In this example we search 14 crystals of space group I-4m2 for a longitudinal speed of sound of 4.32 km/s, allowing 0.10 km/s, and we calculate the longitudinal speed of sound of one candidate at a time with PET-OMat-S in UPET 0.3.1. Earlier calculations provide the volume per atom for each of the candidates, and we collect these values in the table that follows.

\begin{tabular}{lr}
\hline
candidate & volume per atom (Å³) \\
\hline
PdPtGe & 17.003 \\
Ni2PdPt & 13.272 \\
Mg5Se3S2 & 25.356 \\
AlGa2SbAs2 & 25.690 \\
Al3P2N & 16.771 \\
BeCd2Te2Se & 29.319 \\
Cd2HgSe2S & 28.907 \\
Hf2SiSnO8 & 12.160 \\
TaFeO4 & 12.805 \\
CdHgTeSe & 33.448 \\
NbVBi2O8 & 15.521 \\
Ga3SbAs2 & 25.835 \\
LiLaSb2O7 & 14.159 \\
Zn2CdSe2S & 24.332 \\
\hline
\end{tabular}

Since earlier results for crystals of space group I-4m2 mostly pair a larger volume per atom with a lower longitudinal speed of sound, we can use the volume per atom to steer the search among these candidates.

1. The first candidate is Mg5Se3S2, and the calculation gives a longitudinal speed of sound of 5.07 km/s.
2. As the last result is too high, we pick BeCd2Te2Se, whose volume per atom of 29.319 Å³ is larger, and find 3.62 km/s.
3. By a linear estimate from the last two results, the target should lie at a volume per atom of about 27.406 Å³. The candidate left that comes nearest is Cd2HgSe2S, with 28.907 Å³, and its result is 3.35 km/s.
4. The result for Cd2HgSe2S moved away from the target, against the rule of thumb, so the volume per atom is evidently not all that counts. We nevertheless continue the search. To raise the result, a candidate with a smaller volume per atom is selected: AlGa2SbAs2 (25.690 Å³), giving 4.63 km/s.
5. If we draw a straight line through the last two results, the target falls at a volume per atom of roughly 26.469 Å³. The closest remaining candidate is Ga3SbAs2, at 25.835 Å³, which yields 4.35 km/s.

The result lies close enough to the target of 4.32 km/s, and this crystal is therefore the one sought.